### Tuning the change in volume per atom of TiH2 (I4/mmm) by pressure

The pressure at which the change in volume per atom of TiH2 (I4/mmm) equals -2.895 % within 0.300 % is sought. Calculations are carried out with PET-OMAD-S in UPET. No setting other than 3, 6, 9 and 12 GPa can be used in a run.

At 6 GPa, a value of -3.720 % is obtained in the first run. With the value too low and the direction unknown, the next run is placed at 3 GPa, where -1.979 % is found. The search is closed without a setting that meets the tolerance. For 3 GPa and 6 GPa, neighbouring settings, the results enclose the target of -2.895 %, but both miss it by more than allowed. 6 GPa gives the closer result, -3.720 %. From a linear fit through the two results, about 4.6 GPa is estimated for the target.